At which pressure does the lattice parameter a of Si4Ge5Sn2C (Cm) come to 20.4262 Å, within 0.0300 Å? Calculations with r2SCAN in VASP answer the question. Runs exist only at the following settings: 0, 2, 4 and 6 GPa.

The search begins at 0 GPa, which gives 20.5215 Å.
The value so far is too high. Since pressure usually shortens the lattice parameters, the search moves to 2 GPa, which gives 20.3731 Å.
Between 0 GPa and 2 GPa the result passes the target of 20.4262 Å, but both values stay outside the tolerance and no further setting is available. The best result is 20.3731 Å, at 2 GPa. A straight line through the two results reaches the target at about 1.3 GPa.